This section describes a search for the number of layers that brings the mean nearest-neighbour distance of SnSe (Pnma) to 2.757 Å, with a tolerance of 0.002 Å. All runs use rev-vdW-DF2 in VASP. The available settings are limited to 1, 2, 3 and 4 layers, and no runs are possible at other values.

Starting at 1 layer, the first result is 2.722 Å. The first run was made at the extreme setting of the range, and the value obtained there was too low. Only settings on one side remain, so 3 layers is run next. It gives 2.757 Å. The target is thereby met within the tolerance, so no further runs are made.